Among 8 films with (010) faces, which one has a surface energy of 0.6 J/m² to within 0.1 J/m²? We calculate the surface energy with PBE+D3 in SIESTA 5.4.2, taking one candidate at a time. For each candidate, the mean nearest-neighbour distance is already known from earlier calculations, and we list it below.

| candidate | crystal structure | film | mean nearest-neighbour distance (Å) |
|---|---|---|---|
| ZnHg2Te3(010) | Imm2 | 13.8 Å | 2.719 |
| CaHgF4(010) | Cmmm | 11.1 Å | 2.249 |
| MgZnO2(010) | Cmmm | 3.9 Å | 1.944 |
| LaSbO4(010) | Pbcn | 12.9 Å | 2.073 |
| Mg2Zn3Te5(010) | R3m | 4.4 Å | 2.673 |
| BaSnS2(010) | P2_1/c | 6.0 Å | 2.731 |
| SnSiO4(010) | Cmmm | 9.7 Å | 1.870 |
| Cd4SeS3(010) | Cm | 10.6 Å | 2.534 |

We know from earlier results that, within films with (010) faces, a larger mean nearest-neighbour distance usually comes with a lower surface energy, and we let this guide the choice. For ZnHg2Te3(010), the first candidate, the calculation yields 0.3 J/m². The result lies below the target, and we therefore turn to a crystal with a smaller mean nearest-neighbour distance: Mg2Zn3Te5(010), whose mean nearest-neighbour distance is 2.673 Å. It gives 0.4 J/m². We are below the target, so a crystal with a smaller mean nearest-neighbour distance comes next. For Cd4SeS3(010), with 2.534 Å, the value is 0.5 J/m². This is close enough to the target of 0.6 J/m², so this is the crystal we set out to find.